The task: find the thickness of a film with (110) faces at which GaAs (zinc blende) has an ionisation energy of 5.239 eV, within 0.020 eV. We use PBEsol in VASP for each run. Only a fixed set of settings can be run: 4, 10, 16 and 22 Å.

The first try is at 10 Å, and it gives 4.928 eV. We are below the target, but one run gives no direction. The second run, at 16 Å, gives 4.903 eV. Wrong direction. We go to the other side, to 4 Å, and get 5.233 eV. That is within the tolerance, so the search stops here.